# Which of the crystals of space group Fm-3m has the wanted density

There are 13 crystals of space group Fm-3m to choose from. We want one whose density is 13.21 g/cm³, to within 0.40 g/cm³. The density is calculated for each candidate in turn, with VASP 6.6.1 at the LDA level.

The table below gives the known mean atomic mass of each candidate.

```
candidate   mean atomic mass (u)
Ta3Ru                     160.98
Cs2InAgBr6                 96.79
K3YF6                      32.02
K2LiAlF6                   22.61
Cs3BiF6                    72.17
RbSr3                      87.08
Cs2AgSbBr6                 97.49
CaZn3                      59.05
GaSn3                     106.46
GaP3                       40.66
ZnHg3                     166.79
GaAs3                      73.62
NaCa3                      35.81
```

In earlier results for crystals of space group Fm-3m, candidates whose mean atomic mass is higher mostly have a density that is higher. We rely on this when choosing. First up is Cs2AgSbBr6, with a density of 5.00 g/cm³. The value falls short. ZnHg3 has a higher mean atomic mass, namely 166.79 u. We calculate it and get 13.25 g/cm³. This crystal meets the target of 13.21 g/cm³ within the tolerance. We stop here, after two runs.